MnGaNiPt (F-43m) and the pressure needed for a target lattice parameter a

To find where the lattice parameter a of MnGaNiPt (F-43m) comes to 5.982 Å, within 0.007 Å, we vary the pressure and calculate each setting with PET-OMat-S in UPET. Only the settings 0, 4, 8 and 12 GPa are available for calculation.

At 0 GPa, the calculation returns 6.032 Å. So far the result is too high, and physics points the way: pressure usually shortens the lattice parameters. The search therefore tries 8 GPa and obtains 5.940 Å. A linear estimate from the last two results points to about 4.3 GPa. We run the closest setting, 4 GPa, and get 5.984 Å. This one is within the tolerance, and the search finishes.